## A crystal with the wanted band gap among crystals that contain aluminium

I search 14 crystals that contain aluminium for a band gap of 1.177 eV, within 0.100 eV. Each candidate gets its own LDA calculation in GPAW 26.7.0. I relaxed the crystal structures beforehand with PBE, a different method from the one behind these values.

I start from the known mean atomic mass of the candidates, listed here.

```json
[
  {"candidate": "GaAl3As4", "structure": "Pm", "mean atomic mass (u)": 56.29},
  {"candidate": "YAl4GaN6", "structure": "Cm", "mean atomic mass (u)": 29.22},
  {"candidate": "YAl5N6", "structure": "P3m1", "mean atomic mass (u)": 25.65},
  {"candidate": "Al2Ga2As2PN", "structure": "Cm", "mean atomic mass (u)": 48.53},
  {"candidate": "Al2Ga3In3N8", "structure": "Pm", "mean atomic mass (u)": 44.98},
  {"candidate": "Al2GaInSiO8", "structure": "Cm", "mean atomic mass (u)": 30.35},
  {"candidate": "Al2GaP3", "structure": "Cc", "mean atomic mass (u)": 36.10},
  {"candidate": "TiAl4Mo", "structure": "Amm2", "mean atomic mass (u)": 41.96},
  {"candidate": "Al3GaIn2As6", "structure": "Cm", "mean atomic mass (u)": 69.15},
  {"candidate": "AlGa3Sb2As2", "structure": "P1", "mean atomic mass (u)": 78.69},
  {"candidate": "AlGaInN3", "structure": "P3m1", "mean atomic mass (u)": 42.26},
  {"candidate": "Li6AlPb5", "structure": "P3m1", "mean atomic mass (u)": 92.05},
  {"candidate": "AlGa3Sb3N", "structure": "P3m1", "mean atomic mass (u)": 76.93},
  {"candidate": "Al2GaAs2P", "structure": "I-4m2", "mean atomic mass (u)": 50.75}
]
```

Among crystals that contain aluminium, a higher mean atomic mass mostly goes with a smaller band gap, according to earlier results. That guides which candidate I try. First comes Al2GaInSiO8. Its band gap is 2.123 eV. Since the result lies above the target, I pick Al2GaAs2P, whose mean atomic mass is higher at 50.75 u. It gives 1.171 eV. That is within the tolerance, so this is the crystal the search was for.